### Selecting a crystal by band gap from crystals that contain aluminium

Which of 13 crystals that contain aluminium has a band gap of 4.676 eV, within 0.200 eV? The band gap is calculated with PBE+D3 in GPAW 26.7.0, one candidate at a time. Earlier calculations give the mean nearest-neighbour distance of each candidate:

| candidate | structure | mean nearest-neighbour distance (Å) |
|---|---|---|
| GaAlAs2 | R3m | 2.47 |
| AlInAs2 | R3m | 2.51 |
| Al2AsP | P-4m2 | 2.41 |
| AlN | wurtzite | 1.90 |
| AlIn2SbAs2 | Imm2 | 2.61 |
| Al2GaP3 | Imm2 | 2.37 |
| AlInBiAs | P3m1 | 2.66 |
| NaAlH4 | I4_1/a | 1.76 |
| AlAs | wurtzite | 2.47 |
| Al2In2BiSbAs2 | Pmm2 | 2.61 |
| GaAlP2 | P3m1 | 2.38 |
| MgAlHC | P4/mmm | 2.13 |
| Al2InP3 | P3m1 | 2.40 |

The search is guided by a trend seen in earlier results for crystals that contain aluminium: where the mean nearest-neighbour distance is larger, the band gap is mostly smaller.

The search starts with MgAlHC, which gives 0.000 eV. Since the value lies below the target, NaAlH4 is chosen next for its smaller mean nearest-neighbour distance of 1.76 Å. It yields 4.666 eV. This crystal meets the target of 4.676 eV within the tolerance and is the one that was looked for.